# Search for a target elastic constant C44 among crystals with the half-Heusler structure

The aim was to find which of 10 crystals with the half-Heusler structure has an elastic constant C44 of 72.54 GPa, within 1.00 GPa. Candidates were calculated one after another using WC in GPAW.

The following table reports, for each candidate, the mean nearest-neighbour distance obtained in earlier calculations.

| candidate | mean nearest-neighbour distance (Å) |
|---|---|
| ZrCoAs | 2.502 |
| HfInAu | 2.770 |
| ScPdP | 2.571 |
| ScNiSb | 2.613 |
| HfNiGe | 2.513 |
| HfNiSn | 2.618 |
| ScPdAs | 2.626 |
| ScNiBi | 2.671 |
| ScNiP | 2.434 |
| TiInAu | 2.709 |

Among crystals with the half-Heusler structure, a larger mean nearest-neighbour distance mostly goes with a lower elastic constant C44, according to earlier results. We use this to guide the search.

The first candidate was ScPdAs, with an elastic constant C44 of 59.44 GPa. The value was too low. The next candidate, HfNiGe, has a smaller mean nearest-neighbour distance of 2.513 Å, and it gave 91.60 GPa. A straight line through the last two results puts the target at a mean nearest-neighbour distance of about 2.580 Å. Of the remaining candidates, ScPdP comes nearest, at 2.571 Å, and it gave 61.97 GPa. The search ended without a match. Given the results so far and the rule that guided the search, the wanted crystal should have a mean nearest-neighbour distance between 2.513 Å and 2.571 Å. None of the untried candidates falls within this interval. The closest result was that of ScPdP, at 61.97 GPa.